# The thickness of a hydrogen-capped film with (110) faces at which SiC (zinc blende) reaches a target ionisation energy

The aim is to find the thickness of a hydrogen-capped film with (110) faces at which the ionisation energy of SiC (zinc blende) reaches 5.34 eV, to within 0.01 eV. This is determined from calculations with optB88-vdW in SIESTA. Before these calculations, the structures had been relaxed using PBE. Calculations are available only at 4.6, 6.2, 7.7 and 9.3 Å.

At 6.2 Å, the first calculation gives 5.41 eV. Too high, but with only one point the direction is unclear. A second run at 4.6 Å gives 5.49 eV. This moved away from the target. A run on the other side, at 7.7 Å, gives 5.36 eV. The last step went the right way but not far enough, so the next run is at 9.3 Å. It gives 5.34 eV. This meets the target within the tolerance, so the search is complete after four runs.